**Searching crystals of space group P3m1 for a wanted elastic constant C33**

Suppose we want a crystal with an elastic constant C33 of 74.18 GPa, give or take 10.00 GPa, among 11 crystals of space group P3m1. We calculate the elastic constant C33 of the candidates one by one with PET-OMAD-S, using UPET.

The table below lists the volume per atom for each candidate, taken from earlier calculations.

| candidate | volume per atom (Å³) |
|---|---|
| BeCd2Se3 | 24.22 |
| Ga6As5P | 22.26 |
| CdHgS2 | 25.03 |
| Nb6WP5C2 | 14.06 |
| ZrNb3Al2C2 | 14.91 |
| Ti2NbW3N6 | 9.91 |
| MgHg2SeS2 | 25.51 |
| Ga2BSbAs2 | 21.04 |
| ZnCd2TeS2 | 25.71 |
| ZnCd2Te3 | 32.13 |
| AlIn2P3 | 23.67 |

To choose among the candidates, we relied on a trend seen in earlier results for crystals of space group P3m1: a larger volume per atom mostly goes with a lower elastic constant C33. The calculation for Ti2NbW3N6, the first candidate, gives 662.23 GPa. That lies above the target, so we move to ZnCd2Te3, which has a larger volume per atom of 32.13 Å³. The calculation gives 76.13 GPa. With this result the crystal meets the requirement, and the search stops.